# Locating the biaxial strain in the (0001) plane at which CoCu (P3m1) attains a required strain normal to the plane

We sought the biaxial strain in the (0001) plane at which the strain normal to the plane of CoCu (P3m1) reaches 0.637 %, within 0.100 %, using optB88-vdW calculations in SIESTA. Runs are available at -1.5, -0.75, +0.75 and +1.5 % and at no other settings.

We began at +1.5 %, which yields -0.979 %. The current value is too low. As a crystal that is stretched in a plane usually gets thinner across it, the appropriate next setting is +0.75 %, and this yields -0.489 %.

From the last two runs, a linear estimate puts the target at approximately -0.97 %. At -0.75 %, the closest available setting, the value is 0.460 %. The previous step fell short of the target while moving the right way. The next setting, -1.5 %, gives 0.936 %. Neither -1.5 % nor -0.75 %, which are neighbours among the available settings, gives a result within the tolerance, although the target of 0.637 % lies between the two. The closer is -0.75 %, at 0.460 %. A straight-line estimate between the two results places the target at approximately -1.03 %.